The question is which of 10 crystals that contain silicon has a longitudinal speed of sound of 5.56 km/s, within 0.20 km/s. I calculated the longitudinal speed of sound for one candidate at a time, with HISS in the unnamed plane-wave code.

Earlier calculations give the mean nearest-neighbour distance of each candidate. Here they are:

```
candidate                  mean nearest-neighbour distance (Å)
Zn2Si (antifluorite)                                     2.544
ZrTa2SiC4 (P3m1)                                         2.003
Zn2SiSnO6 (R3)                                           1.849
BaMgSi3 (I-4m2)                                          2.804
CaSiO3 (cubic perovskite)                                1.923
MgCuAgSiSe4 (I-4)                                        2.382
Ti2SiGeO8 (I-4m2)                                        1.712
HfTa2SiC4 (P3m1)                                         2.004
Mg3ZnSi2 (Pn-3m)                                         2.696
Ca2SiGeO6 (Fm-3m)                                        1.940
```

Earlier results tell us something about crystals that contain silicon. When the mean nearest-neighbour distance is larger, the longitudinal speed of sound is mostly lower. I relied on that.

The first candidate is ZrTa2SiC4. Its longitudinal speed of sound comes out as 5.99 km/s. Too high, so I picked HfTa2SiC4, whose mean nearest-neighbour distance is larger at 2.004 Å. Its result is 5.65 km/s. That settles it, after two runs in total.